The target is a maximum zone-centre phonon frequency without LO shift of 629.0 cm⁻¹, within 9.0 cm⁻¹. The candidates are 11 crystals that contain scandium. Each run uses r2SCAN+D3(BJ) in the unnamed plane-wave code on one candidate.

The table below lists the known mean atomic mass of each candidate.

```
candidate,mean atomic mass (u)
ScGaIn2O6 (R3),44.03
Sc3In2N5 (I4/mmm),43.45
Y3Sc4InN8 (Pmmm),42.09
YSc2InN4 (I4/mmm),43.71
LaScO3 (P-6m2),46.37
YScGaN3 (P3m1),40.93
Sc2ZnSiO6 (I4/m),27.94
Sc2VN3 (P-3m1),30.48
MgSc2Se4 (R-3m),61.44
ScGaAu2S4 (P-3m1),79.61
ScInN2 (Pmn2_1),46.95
```

For crystals that contain scandium, earlier results link mean atomic mass and maximum zone-centre phonon frequency without LO shift. A higher value of one mostly comes with a lower value of the other. The choice of candidates follows this.

A first calculation for YScGaN3 yields a maximum zone-centre phonon frequency without LO shift of 639.1 cm⁻¹. The target is lower than this. A higher mean atomic mass is needed. Y3Sc4InN8, with 42.09 u, yields 676.5 cm⁻¹. The result for Y3Sc4InN8 departs from the expected trend. The mean atomic mass does not account for everything. Further candidates follow. A crystal with a higher mean atomic mass is required because the result lies above the target. ScInN2, with a mean atomic mass of 46.95 u, is calculated next and gives 633.1 cm⁻¹. This is within the tolerance. This crystal is the one sought.